It is to be determined at which biaxial strain in the (001) plane a volume per atom of 12.997 Å³ ± 0.020 Å³ is obtained for Ba2TiRuO6 (P4/mmm). PET-OMat-S calculations are run in UPET for this. Runs can be performed at the following settings only: -3, -2, -1 and 0 %.

The first run is made at 0 %, and 13.156 Å³ is obtained. It is known that stretching a crystal usually gives it more volume. With the current value too high, the search was therefore moved to -1 %, which gave 12.995 Å³.

Since the tolerance is satisfied, the search stops at this point, after two runs. By interpolation between runs, the exact value of 12.997 Å³ corresponds to about -0.99 %.